# Looking through crystals that contain lithium for a crystal of the right effective hole mass

Here the search is over 12 crystals that contain lithium for an effective hole mass of 2.115 mₑ, allowing 0.070 mₑ. The calculations are done one at a time with PBE in VASP.

The band gap values below come from earlier calculations, one for each candidate.

```
candidate    structure  band gap (eV)
NaLi6BiO6         R-3m            1.4
LiSiNO          Pca2_1            5.3
LiAgCl2           R-3m            2.5
LiMnO2             P-1            1.2
SrLi2TaNbO7       I4mm            1.6
Li6Hf2O7          C2/c            4.5
LiAu7O4           C2/m            0.4
Li4AgCl5          R-3m            3.2
LiZrTiBiO6          Cm            3.0
Li4Zn3CdAs4      P-43m            0.3
LiInS2             R3m            0.7
Li2AlBS4           I-4            3.1
```

Earlier results for crystals that contain lithium suggest that a larger band gap usually goes with a larger effective hole mass, and we use that to guide the choice.

The first candidate, SrLi2TaNbO7, gives 1.647 mₑ.

Since the result is too low, I moved to a crystal with a larger band gap, namely LiAgCl2 (2.5 eV), which gives 1.083 mₑ.

Against the trend, LiAgCl2 ends up further from the target. That means the band gap does not account for everything. Since the result is too low, I moved to a crystal with a larger band gap, namely Li6Hf2O7 (4.5 eV), which gives 1.232 mₑ.

That falls short, so the next candidate is LiSiNO, with a larger band gap of 5.3 eV. Its result is 2.165 mₑ.

With this result the crystal counts as a match for 2.115 mₑ, and no further candidates need to be checked.